This search looks for the biaxial strain in the (100) plane that brings the band gap of GaAsP2Se6 (P2_1) to 0.51 eV within 0.01 eV. All runs use r2SCAN in GPAW. The crystal structures used here had been relaxed beforehand with PBEsol. Runs are possible only at the following settings: -2, -1, 0, +1 and +2 %.

A first run at 0 % comes out at 0.56 eV. The result lies above the target. To find out which way to move, a second run is made at +1 %, giving 0.61 eV. From the last two runs, a straight line puts the target at about -1.0 %. Closest to that is -1 %, with a result of 0.51 eV. The search is complete after three runs, since the value meets the tolerance.